Goal for CdHg2Te2Se (P3m1): find the shear strain between [1-100] and [11-20] that gives a mean nearest-neighbour distance of 2.7948 Å, to within 0.0004 Å. Runs are done in CP2K at the PBE level. Runs can be done only at 0, +1.8, +3.6 and +5.4 %.

Starting at 0 %, the calculation gives 2.8029 Å. First run used the outermost setting, and the value was too high. That leaves settings on one side only. Next: +3.6 %, which gives 2.7975 Å. On a linear estimate the target lies at about +5.4 %. The closest setting that can be run is +5.4 %: 2.7947 Å. That is within the tolerance of the target, so the search stops here.